The question is which strain along [0001] under uniaxial stress gives Rh (hcp) a transverse strain of 0.16 %, with a tolerance of 0.03 %. PBE calculations in Quantum ESPRESSO settle it. The choice is limited to -1, -0.5, +0.5 and +1 %, since calculations are possible at these settings and at no others.

Starting at +1 %, the result is -0.31 %.

It is known that a crystal that is stretched in one direction usually shrinks across it. Because the current value is too low, the next run used -0.5 % and obtained 0.16 %.

That result is within the tolerance, and the search stops after two runs.